Which pressure gives AlInAs2 (P-4m2) a mean nearest-neighbour distance of 2.484 Å, to within 0.001 Å? PBEsol+D3 runs in GPAW settle this. The accessible settings are limited to 0, 0.5, 1 and 2 GPa.

The search starts at 0 GPa, which gives 2.496 Å.

The result so far is too high. As pressure usually brings the atoms closer together, the search moves to 1 GPa, which yields 2.484 Å.

The result is close enough to 2.484 Å, and the search is complete after two runs.